We determine the pressure at which the minimum direct gap of GaAs (zinc blende) reaches 1.46 eV within 0.04 eV, using G0W0@PBE calculations in ABINIT. Structural relaxation was performed with PBEsol before the property calculations. Calculations are available only at the following settings: 0, 2, 4 and 8 GPa.

The search starts at 0 GPa, giving 1.00 eV.

An extreme setting was tried first. Its result was too low, which leaves only the settings on one side of it. Of these, 2 GPa is run next and gives 1.23 eV.

From a straight line through the last two runs, the target lies at about 4.0 GPa. The run at 4 GPa, the closest available setting, gives 1.46 eV.

Result: 4 GPa, giving 1.46 eV (target 1.46 eV). Total: three runs.